**Screening crystals of space group Imm2 for a target Debye temperature**

Task: find which of 11 crystals of space group Imm2 has a Debye temperature of 565 K, within 10 K. Debye temperature calculated one candidate at a time with PET-OMAD-S in UPET.

Listed below: candidates and mean atomic mass (known beforehand).

\begin{tabular}{lr}
\hline
candidate & mean atomic mass (u) \\
\hline
SiSn8C & 98.98 \\
Nb6AsP5 & 65.60 \\
In5SbAs4 & 99.55 \\
Ga2InSb3 & 103.26 \\
AlB2P3 & 23.59 \\
Ga2BAs2P & 55.18 \\
Ga2InP3 & 57.86 \\
Pd3PtSiGe3 & 95.04 \\
Ga2InAs3 & 79.84 \\
Al2InSbAs2 & 73.40 \\
YScInN3 & 48.45 \\
\hline
\end{tabular}

Previous results for crystals of space group Imm2: higher mean atomic mass, mostly lower Debye temperature. Used to order the candidates.

Ga2BAs2P first. Result 412 K. Below target, so lower mean atomic mass next: AlB2P3, mean atomic mass 23.59 u, gives 757 K. Linear estimate: mean atomic mass about 41.17 u. Closest remaining candidate YScInN3 (48.45 u): 562 K. Accepted as the crystal looked for. Total: three runs.